Target: a volume per atom of 32.47 Å³ ± 0.03 Å³ for SnPb2Te2Se (Cm), by adjusting the biaxial strain in the (100) plane. Calculations: MACE-MPA-0, MACE 0.3.16. Only the settings -2.25, -1.5, -0.75 and 0 % are available for runs.

A first run at 0 % yields 32.90 Å³.

So far the result is too high. It is known that stretching a crystal usually gives it more volume, so -1.5 % is the next setting to try. It gives 32.48 Å³. With this result inside the tolerance, the search is complete.